Our task is to find the strain along [001] under uniaxial stress that brings the transverse strain of NiPtGe2 (Pmc2_1) to -0.902 %, within 0.090 %. Each trial is a calculation with PET-OMat-S, run in UPET 0.3.1. The choice is restricted. Runs are possible at -2, -1, +1 and +2 %, and not at values in between.

The first run, at +1 %, gives -0.419 %. Here the result is too high. Since a crystal that is stretched in one direction usually shrinks across it, we can tell where to look rather than guess. The next run uses +2 %, and it yields -0.863 %. That is close enough to -0.902 %, and we can stop here.